This search aims to find the thickness of a film with (110) faces at which Y4TaN5 (I4) attains a mean nearest-neighbour distance of 2.205 Å, to within 0.002 Å, using PBEsol calculations in the unnamed code. Only the settings 5.3, 10.5, 15.8 and 21.1 Å were available for the calculations, and any answer must be drawn from them.

The first run, at 5.3 Å, gives 2.176 Å.

With the first run at a limit of the range and its value too low, the search could move in one direction only. It turned next to 10.5 Å, and the result was 2.205 Å. The value is therefore acceptable, and the search concludes after two runs in total.